This search concerns LaC2 (I4/mmm): which pressure gives a change in volume per atom of -4.37 %, within 0.30 %? Each run is a PET-OMAD-S calculation in UPET. The settings available for the runs are 2.5, 5, 7.5 and 10 GPa, and no others.

At 10 GPa, the first result is -8.44 %.

The value from the first run, made at the extreme setting, is too low. With only one direction left, we take 5 GPa next. The result is -4.36 %.

This meets the target of -4.37 % within the tolerance. The search is complete.

For exactly -4.37 %, interpolation between the runs suggests a setting of about 5.01 GPa.